Which of 9 crystals that contain aluminium has a minimum direct gap of 0.7 eV, within 0.1 eV? We compute the minimum direct gap one candidate at a time with revPBE in PySCF. Relaxation of the structures was done earlier with PBE. The known mean atomic mass of each candidate:

<table>
<tr><th>candidate</th><th>structure</th><th>mean atomic mass (u)</th></tr>
<tr><td>ScAl2InN4</td><td>P3m1</td><td>34</td></tr>
<tr><td>AlN</td><td>P6_3/mmc</td><td>20</td></tr>
<tr><td>AlInAsP</td><td>P3m1</td><td>62</td></tr>
<tr><td>GaAlP2</td><td>P-4m2</td><td>40</td></tr>
<tr><td>GaAlSb2</td><td>P-4m2</td><td>85</td></tr>
<tr><td>AlN</td><td>rock salt</td><td>20</td></tr>
<tr><td>LaAlO3</td><td>cubic perovskite</td><td>43</td></tr>
<tr><td>Al3GaAsP3</td><td>Pmm2</td><td>40</td></tr>
<tr><td>Al3InAsP3</td><td>Pmm2</td><td>45</td></tr>
</table>

Following earlier results for crystals that contain aluminium, in which a higher mean atomic mass mostly came with a smaller minimum direct gap, the choice is made accordingly. For AlN (rock salt), the first candidate, the result is 5.4 eV. Since the value is too high, we pick GaAlSb2 with its higher mean atomic mass (85 u) and obtain 0.4 eV. Since the value is too low, we pick AlInAsP with its lower mean atomic mass (62 u) and obtain 0.8 eV. The target, 0.7 eV, is met within tolerance, so the search ends with this crystal after three runs.